Using MACE-MPA-0+D3(BJ) in MACE, we search for the biaxial strain in the (001) plane that gives Mg2SiH2O5 (Imm2) a volume per atom of 11.93 Å³, within 0.02 Å³. The choice is limited to -1, 0, +1 and +2 %, because runs were possible only at these settings.

A first run at 0 % results in 11.72 Å³. Up to this point the value was too low. It is known that stretching a crystal usually gives it more volume, so the search moved to +1 % and obtained 11.83 Å³. A linear estimate based on the last two runs points to about +1.9 %. We therefore run at +2 %, the closest available setting, and obtain 11.93 Å³. This meets the target within the tolerance, which ended the search.

The complete set of runs, in the order in which they were made, is shown in the table below.

| strain (%) | volume per atom (Å³) |
|---|---|
| 0 | 11.72 |
| 1 | 11.83 |
| 2 | 11.93 |